This section searches 9 crystals that contain titanium for a crystal with a basal-plane phonon-limited resistivity at 300 K of 65.47 μΩ cm, to within 0.60 μΩ cm. Each candidate in turn is calculated in the unnamed plane-wave code with PBEsol.

Each candidate has a Drude plasma energy known from earlier calculations. These values appear in the following table.

| candidate | structure | Drude plasma energy (eV) |
|---|---|---|
| Ti2Cu | I4/mmm | 3.6 |
| Ti3C2 | R-3m | 3.2 |
| ZrTiCN | R3m | 6.1 |
| HfTiSi | P4/nmm | 3.9 |
| TiW2 | I4/mmm | 6.4 |
| TiTaW2 | P4mm | 6.8 |
| TiW2 | CdI2 type | 6.1 |
| TiTaN | P4/nmm | 3.9 |
| TiMoC | I4_1md | 3.0 |

Within crystals that contain titanium, earlier results show the basal-plane phonon-limited resistivity at 300 K mostly falling as the Drude plasma energy rises, so that a higher Drude plasma energy points to a lower basal-plane phonon-limited resistivity at 300 K. This guides the selection. The first candidate is ZrTiCN, whose basal-plane phonon-limited resistivity at 300 K comes out at 14.67 μΩ cm. The result lies below the target. The next candidate therefore has a lower Drude plasma energy, namely TiMoC at 3.0 eV, and gives 65.30 μΩ cm. That matches the target of 65.47 μΩ cm within the tolerance, so this is the crystal that was looked for.